# Tuning the volume per atom of InS (C2/m) by biaxial strain in the (010) plane

For InS (C2/m), the aim is a volume per atom of 22.45 Å³ within 0.05 Å³, reached by varying the biaxial strain in the (010) plane. The runs use LDA in CP2K 2026.2. Calculations are available only at the settings 0, +1, +2 and +3 %.

Starting at 0 %, the calculation returns 22.15 Å³.

The value obtained so far is too low. Since stretching a crystal usually gives it more volume, the next run uses +1 %, which gives 22.44 Å³. With 22.44 Å³ at +1 %, the target of 22.45 Å³ is reached after two runs.